The elastic constant C11 of 11 crystals that contain phosphorus is calculated one by one with PET-OMAD-S in UPET until one comes to 98.6 GPa within 5.0 GPa.

Earlier calculations give the volume per atom of each candidate, listed below.

| candidate | volume per atom (Å³) |
|---|---|
| Ag3PS4 (I-42m) | 20.83 |
| Hf2Si2PCl (P4mm) | 16.52 |
| Ca6P3Br2Cl (P31m) | 28.67 |
| Al2InP2N (P3m1) | 18.56 |
| Mg3P (Cu3Au type) | 18.66 |
| Mg2VGaP4 (I-4) | 21.89 |
| Ga2InAs2P (P3m1) | 23.61 |
| Ga3InB2P6 (P-4m2) | 17.62 |
| Li2CuP (P6_3/mmc) | 13.12 |
| Al2Pt4P3I3 (P3m1) | 20.60 |
| Ga5As2PN2 (R3m) | 17.32 |

In earlier results for crystals that contain phosphorus, those whose volume per atom is larger mostly have a lower elastic constant C11. The selection follows this rule, restricted to crystals that contain phosphorus.

Starting with Al2InP2N, the calculated elastic constant C11 is 159.6 GPa. This is too high, so a crystal with a larger volume per atom is next: Ga2InAs2P, with 23.61 Å³. It gives 108.2 GPa. Too high: the search moves to a larger volume per atom, choosing Ca6P3Br2Cl (28.67 Å³). The result is 61.9 GPa. No untried candidate has a volume per atom between 23.61 Å³ and 28.67 Å³, the interval indicated by the search rule and the results obtained. The search stopped after three runs. Closest value: 108.2 GPa, for Ga2InAs2P.